We need the pressure that brings the lattice parameter c of GeTe (R3m) to 10.355 Å, within 0.030 Å. Runs are made with r2SCAN in GPAW. Runs are possible at 0, 1, 2 and 4 GPa only.

The first run is at 0 GPa. It gives 10.980 Å. Current result: too high. From physics, pressure usually shortens the lattice parameters. So the search moves to 2 GPa. Result: 10.607 Å. A straight line through the last two runs reaches the target at about 3.4 GPa. The nearest available setting is 4 GPa. It gives 10.375 Å. That meets the target. 4 GPa gives 10.375 Å. The search took three runs.